At which share of Te replaced by Se does the lattice parameter c of Bi3SbTe4S2 (Cm) reach 7.353 Å, within 0.010 Å? Calculations with optB88-vdW in CP2K answer this. Sampling is restricted to 0, 25, 50, 75 and 100 %, with nothing in between.

A first calculation at 75 % returns 7.294 Å.

Since the value is too low and a single run cannot tell the direction, 25 % is tried next, giving 7.433 Å.

Following a straight line through the last two runs leads to about 54 %. At 50 %, nearest to that, the result is 7.351 Å.

This falls within the tolerance, so the search for 7.353 Å ends with three runs.